We want to know at which biaxial strain in the (0001) plane the density of C (P6_3/mmc) comes to 3.58 g/cm³, allowing 0.01 g/cm³ either way. r2SCAN calculations in GPAW 26.7.0 will tell us. In this exercise, calculations are limited to -0.8, 0, +0.8 and +1.6 %.

The calculation at 0 % comes out at 3.53 g/cm³.

So far the value is too low. Since stretching a crystal usually lowers its density, the next run uses -0.8 %, which gives 3.58 g/cm³.

That is close enough to the target of 3.58 g/cm³, and we stop after two runs.